**Search for the share of Ag replaced by Na at which AgBr (rock salt) reaches a target volume per atom**

The target is a volume per atom of 24.1 Å³ for AgBr (rock salt), with an accepted deviation of 0.1 Å³. The required share of Ag replaced by Na is found from a series of r2SCAN+D3(BJ) calculations in GPAW 26.7.0. The available settings are limited to 0, 50, 75 and 100 %, and no runs are possible at other values.

The search is started at 100 %, where 25.6 Å³ is found. Because the first run was placed at the end of the available range and its value was too high, the search is restricted to the settings on one side. The next run uses 75 %, and 24.9 Å³ is obtained. A straight line through the last two runs reaches the target at about 46 %. The nearest available setting, 50 %, is used next and gives 24.4 Å³. Since the last change brought the value closer but not yet to the target, a run at 0 %, beyond the previous setting, is carried out and yields 23.7 Å³. Neither 0 % nor 50 % gives a result within the tolerance, although the target of 24.1 Å³ lies between their results and no setting exists between them. The nearest result is 24.4 Å³, obtained for 50 %. By straight-line interpolation, the target would be reached at about 29 %.